A wanted band gap among crystals of four elements

Among 12 crystals of four elements, I want one whose band gap is 1.6 eV, within 0.2 eV. I run HSE06@PBE in GPAW, one candidate after another. Structural relaxation was done separately, with r2SCAN. Known mean atomic mass for all candidates:

| candidate | mean atomic mass (u) |
|---|---|
| Rb2SnPbF6 (P4/mmm) | 61 |
| Al3InAg4Te8 (C2) | 103 |
| Ba2BiSbO6 (Fm-3m) | 70 |
| Si2Sn2SO7 (Cm) | 36 |
| Ba2CaB2O6 (R-3m) | 39 |
| Si6GeSnO16 (C2/m) | 26 |
| CsRbAs2O4 (Pmc2_1) | 54 |
| HfSiGe4N8 (R3m) | 44 |
| NaLuSeS (I4_1md) | 77 |
| Ag2GePbSe4 (Ama2) | 101 |
| Rb2TaNbO6 (Pmm2) | 54 |
| Sr2HfSiO6 (Fm-3m) | 48 |

I rely on a trend seen in earlier results for crystals of four elements: a higher mean atomic mass usually means a smaller band gap.

Si2Sn2SO7 comes first. It gives 2.3 eV.

The result is above the target, so the next pick has a higher mean atomic mass. That is HfSiGe4N8, with 44 u, and it gives 3.2 eV.

The result for HfSiGe4N8 moved away from the target, against the rule of thumb. So the mean atomic mass is not all that counts. I continue. Next is Ba2BiSbO6, whose mean atomic mass of 70 u is higher. Its result is 2.7 eV.

That is above the target. Next is Ag2GePbSe4, with a higher mean atomic mass of 101 u. Result: 1.7 eV.

That is the crystal sought. I needed four runs to find it.